This section describes a search for the number of layers that brings the minimum direct gap of CdCl2 (R-3m) to 3.61 eV, with a tolerance of 0.02 eV. All runs use PBE+D3(BJ) in VASP 6.6.1. No setting other than 1, 2, 3 and 5 layers can be used in a run.

Starting at 1 layer, the first result is 3.95 eV.
The first run was made at the extreme setting of the range, and the value obtained there was too high. Only settings on one side remain, so 2 layers is run next. It gives 3.75 eV.
The last step went in the right direction but not far enough, so the next run is made further on, at 3 layers. It gives 3.67 eV.
Since the last change brought the value closer but not yet to the target, a run at 5 layers, beyond the previous setting, is carried out and yields 3.60 eV.
Since 3.60 eV, obtained at 5 layers, is within the accepted tolerance, 5 layers is taken as the result of the search.